Question: at which biaxial strain in the (10-10) plane does the volume per atom of GaAlN2 (P3m1) reach 10.673 Å³, within 0.020 Å³? Calculations with PET-MAD-S 1.6 in UPET are used to find out. Calculations are limited to -2.4, -1.6, -0.8 and 0 %.

Beginning with -0.8 %, the value comes out at 10.779 Å³. Stretching a crystal usually gives it more volume. With the value too high, that points to -2.4 % as the next setting. Result: 10.541 Å³. A straight line through the last two runs reaches the target at about -1.51 %. The nearest available setting is -1.6 %, which gives 10.659 Å³. With 10.659 Å³ at -1.6 %, the search ends.